To find a crystal with a density of states near the Fermi level of 1.03 states/eV per atom within 0.05 states/eV per atom among 13 films with (110) faces, candidates are calculated one after another with PBEsol in CP2K.

Values of the mean nearest-neighbour distance, known from earlier calculations, are given for each candidate in the table below.

| candidate | crystal structure | film | mean nearest-neighbour distance (Å) |
|---|---|---|---|
| Lu3Pb2Se5(110) | – | 10 Å, Pb at the surface | 2.795 |
| NiPdSiGe(110) | Pmm2 | 9.3 Å | 2.407 |
| Ni2Ir7Ru5Si14(110) | – | 15 Å, Ni at the surface | 2.455 |
| Al2NiCu(110) | P4/mmm | 6.1 Å | 2.471 |
| In(110) | I4/mmm | 13.5 Å | 3.240 |
| TiNbRu2(110) | Heusler | 6.6 Å | 2.620 |
| TaVRu2(110) | P4/mmm | 6.2 Å | 2.574 |
| BaSrCd2(110) | – | 11 Å, Ba at the surface | 3.405 |
| Ti2CN(110) | P4/mmm | 4.2 Å | 2.063 |
| B7Sb2As5(110) | – | 12 Å, Sb at the surface | 2.065 |
| Ti2AlGa(110) | Pmmm | 4.6 Å | 2.723 |
| TaNbV3(110) | – | 8 Å, Nb at the surface | 2.503 |
| B7As5P2(110) | – | 12 Å, P at the surface | 2.022 |

For films with (110) faces, earlier results link a larger mean nearest-neighbour distance with a higher density of states near the Fermi level in most cases, which indicates where to look next.

The search opens with In(110), at 0.50 states/eV per atom. Since the result falls short of the target, the next choice is BaSrCd2(110), whose mean nearest-neighbour distance of 3.405 Å is larger. It yields 0.99 states/eV per atom. This crystal meets the target of 1.03 states/eV per atom, so the search ends after two runs.